The task is to find, among 15 crystals of three elements, one whose effective hole mass is 0.74 mₑ, within 0.08 mₑ. Candidates are calculated one after another with r2SCAN in VASP. These calculations start from structures that had already been relaxed with PBE. Earlier calculations give the following values of band gap for the candidates:

```
candidate  structure  band gap (eV)
Si4GeC5           Cm          1.760
NbBiO4         P-4m2          0.746
TiWO5         Pmc2_1          2.589
MgZn3O4         P3m1          1.539
LiMgP          P-62m          0.686
Si2N2O        Cmc2_1          5.443
MgSiO3           R3c          5.901
ZrSi5N8         R-3m          2.111
Si14GeSn        Amm2          0.622
NaSbO2          C2/c          1.800
HfGeO3          Amm2          2.831
Al5As4P         Imm2          1.794
Mg4ZnSe5        C2/m          1.556
Zn4SnS5          R3m          1.752
Na2PtO3         Fddd          1.763
```

Among crystals of three elements, a larger band gap has mostly gone with a larger effective hole mass in earlier results, and this guides which candidate we try.

1. First up is Zn4SnS5, which gives 0.93 mₑ.
2. That result is too high, so a crystal with a smaller band gap comes next: MgZn3O4, whose band gap is 1.539 eV. It gives 0.90 mₑ.
3. The value is above the target. A smaller band gap is therefore sought, and NbBiO4 (0.746 eV) is calculated next, giving 0.69 mₑ.

That matches the target within the tolerance. This crystal is the one we were looking for.